At which strain along [100] under uniaxial stress does the band gap of BaH2 (Pnma) come to 2.54 eV, within 0.01 eV? This was determined from PBEsol calculations in VASP 6.6.1. Only a fixed set of settings can be used for the runs, namely -2.4, -1.2, 0, +1.2 and +2.4 %.

A first calculation was made at 0 %, giving 2.49 eV.

As the result is too low and the direction is not yet clear from one point, +1.2 % was tried as well. This gives 2.54 eV. The result is close enough to the target of 2.54 eV, and two runs were needed in total.